**Crystals that contain zinc: screening by band gap**

Which of 9 crystals that contain zinc has a band gap of 1.580 eV, within 0.080 eV? Candidates are calculated one at a time with N12 in VASP. The table below collects the formation energy of each candidate, known from previous calculations.

```
candidate,formation energy (eV/atom)
ZnGeAs2 (I-42d),-0.1384
Zn2SeS (I-42d),-0.6997
ZnSnSb2 (I-42d),-0.0266
ZnSnP2 (I-42d),-0.1972
Zn2Si2As3P (C2),-0.1968
Zn2Sn2As3P (C2),-0.1645
MgZn5Se6 (Pmm2),-0.7066
Zn2Pb2As3P (C2),0.0461
TiZn2PbO6 (R3),-1.6746
```

For crystals that contain zinc, past results show a higher formation energy usually together with a smaller band gap. Candidates are picked accordingly.

1. First candidate: TiZn2PbO6, with a band gap of 1.902 eV.
2. Above target, so the next pick is MgZn5Se6, whose formation energy, -0.7066 eV/atom, is higher. Result: 1.599 eV.

This is the crystal we were looking for, so the search stops here.